The task: among 11 crystals of two elements, find one with a minimum direct gap of 2.663 eV, within 0.100 eV. Each candidate is calculated in turn with PBE+rVV10L in VASP. We already have the mean atomic mass for all candidates:

| candidate | structure | mean atomic mass (u) |
|---|---|---|
| SiC | wurtzite | 20 |
| Mg3P2 | Pn-3m | 27 |
| CaTe | rock salt | 84 |
| RuTe2 | Pnnm | 119 |
| ZrO2 | fluorite | 41 |
| BP | wurtzite | 21 |
| CdS | wurtzite | 72 |
| CdTe | wurtzite | 120 |
| MgO | rock salt | 20 |
| CdSe | wurtzite | 96 |
| SiGe | zinc blende | 50 |

For crystals of two elements, earlier results help. When the mean atomic mass is higher, the minimum direct gap is mostly smaller. The choice follows this trend.

First up: RuTe2, with a minimum direct gap of 1.033 eV.

Too low. We move to a lower mean atomic mass and pick CdS (72 u). The result is 1.073 eV.

The value is below the target. Next is Mg3P2, with a lower mean atomic mass of 27 u. It gives 1.169 eV.

This falls short. A lower mean atomic mass should help, so SiC is tried. Its mean atomic mass is 20 u, its result 3.909 eV.

Draw a straight line through the last two results. It reaches the target near a mean atomic mass of 23 u. The closest remaining candidate is BP (21 u), which gives 2.724 eV.

That is close enough to 2.663 eV. The search ends after five runs.